Task: among 10 crystals of three elements, find one with a bulk modulus of 201.76 GPa ± 8.00 GPa. Each candidate is calculated separately with PET-OMAD-S in UPET.

The mean nearest-neighbour distance of each candidate is known from earlier calculations:

\begin{tabular}{lrr}
\hline
candidate & structure & mean nearest-neighbour distance (Å) \\
\hline
Ge3PbO8 & Immm & 1.92 \\
K3AgBr4 & Pm-3m & 3.15 \\
RuMoGe2 & P2\_1 & 2.47 \\
TaNb2B6 & R-3m & 2.00 \\
NaZnAs & P4/nmm & 2.73 \\
Al4CuIr & Pmmn & 2.50 \\
Cd8Se5S3 & P2/m & 2.75 \\
Y4HfN5 & I4/m & 2.32 \\
Mg4IBr7 & Cm & 2.65 \\
Zr3MoC4 & C2/m & 2.25 \\
\hline
\end{tabular}

The mean nearest-neighbour distance serves as a guide here, since earlier results for crystals of three elements show that a larger mean nearest-neighbour distance mostly comes with a lower bulk modulus.

First run: Zr3MoC4, giving 237.19 GPa.

Since that is too high, RuMoGe2, with a larger mean nearest-neighbour distance of 2.47 Å, is next. Result: 190.22 GPa.

Too low, so next comes a crystal with a smaller mean nearest-neighbour distance: Y4HfN5, at 2.32 Å. It gives 199.58 GPa.

The crystal fits the target 201.76 GPa. The search is finished.